**Selection among crystals of two elements by minimum direct gap**

A crystal is sought among 16 crystals of two elements whose minimum direct gap lies within 0.20 eV of 1.77 eV. The candidates are calculated in turn with PBE, run in SIESTA. The crystal structures were relaxed beforehand with PBEsol. The following table gives the known mean atomic mass of every candidate.

```
candidate    structure  mean atomic mass (u)
GeTe               R3m                   100
GaAs          wurtzite                    72
Nb2O5             C2/c                    38
SiO2            P3_221                    20
MnP4               P-1                    36
BN         zinc blende                    12
La2O3            P-3m1                    65
Sc2O3             R-3c                    28
Al2S3             R-3c                    30
Si3N4           P6_3/m                    20
SiGe4             C2/m                    64
Si7Ge               Cm                    34
Si3N4             P31c                    20
Ga2S3               Cc                    47
Si3Ge              R3m                    39
CuH           wurtzite                    32
```

For crystals of two elements, earlier results suggest that a higher mean atomic mass usually comes with a smaller minimum direct gap, so the choice follows that trend.

For SiGe4, chosen first, the result is 0.56 eV.

The value is too low. Moving to a lower mean atomic mass, we calculate Ga2S3, whose mean atomic mass is 47 u, and obtain 1.81 eV.

This crystal is the one sought, and the search ends.